For Co2Pd (CdI2 type), the biaxial strain in the (0001) plane that gives a Fermi velocity of 3.712 ×10⁵ m/s, within 0.010 ×10⁵ m/s, is sought with LDA calculations in GPAW. Runs can be made at -1.5, -0.75, 0, +0.75 and +1.5 % and at no other settings.

Run one: 0 %, with 3.825 ×10⁵ m/s. Too high so far. With a single run the direction is unknown, so +0.75 % is tried next: 3.767 ×10⁵ m/s. A linear estimate from the last two runs puts the target near +1.46 %. The closest setting, +1.5 %, yields 3.710 ×10⁵ m/s. The result lies within tolerance, and the search is complete after three runs.